This record covers a search among 10 crystals that contain aluminium for a density of 4.24 g/cm³ within 0.06 g/cm³. The density of each candidate was calculated individually, using r2SCAN in VASP.

For all candidates, the mean atomic mass was available beforehand, as listed below.

| candidate | structure | mean atomic mass (u) |
|---|---|---|
| Al3As2N | P3m1 | 40.80 |
| AlGa5As6 | C222 | 68.76 |
| Al2Ga2SbAs3 | P3m1 | 67.49 |
| Al2In3Sb3As2 | R3m | 91.35 |
| AlB5P2N4 | Cm | 16.58 |
| ScAlGa2O6 | P-6m2 | 30.74 |
| ScAl4InN6 | C2/m | 29.31 |
| Al2GaIn2B3P8 | Pm | 39.60 |
| Al3InAs4 | P-43m | 61.93 |
| Sc5AlN6 | R32 | 27.98 |

Earlier results for crystals that contain aluminium showed that those with a higher mean atomic mass mostly had a higher density. This trend was used to choose the next candidate.

Run one was done for Sc5AlN6 and gave 3.61 g/cm³. To bring the value up, a higher mean atomic mass was needed. Al3As2N, at 40.80 u, was calculated and returned 3.70 g/cm³. With the result too low, the search moved to a higher mean atomic mass: Al3InAs4 (61.93 u), which gave 4.26 g/cm³. This crystal satisfied the criterion, and the search was closed.